# Exercise: setting the volume per atom of AlGaInN3 (P3m1) by changing the biaxial strain in the (0001) plane

Here the task is to tune the biaxial strain in the (0001) plane until the volume per atom of AlGaInN3 (P3m1) is 11.97 Å³, within 0.02 Å³. The runs are done with PET-MAD-S 1.6+D3(BJ) in UPET. The settings you can choose from are -2.4, -1.6, -0.8 and 0 %, and nothing in between can be run.

At 0 %, the first calculation gives 12.28 Å³. We move to -1.6 %, since the value so far is too high and stretching a crystal usually gives it more volume. This run gives 11.98 Å³. The result is within the tolerance, and the search is finished after two runs.